**Determination of the pressure at which ScNbO4 (P-4m2) attains a specified volume per atom**

The aim is a volume per atom of 10.777 Å³ (tolerance 0.030 Å³) for ScNbO4 (P-4m2), to be reached by adjusting the pressure. All runs are carried out with Quantum ESPRESSO 7.5 at the PBE level. Calculations are available only at the settings 0, 2, 4 and 8 GPa.

The first run, at 0 GPa, gives 10.836 Å³. The current value being too high, the next setting is taken on the side indicated by the fact that pressure lowers the volume per atom. At 2 GPa, 10.704 Å³ is found. No available setting gives a result within the tolerance. The target of 10.777 Å³ lies between the results for 0 GPa and 2 GPa, which are neighbouring settings, but neither result is close enough. The closest is obtained at 0 GPa, with 10.836 Å³. A straight line between the two results reaches the target at about 0.9 GPa.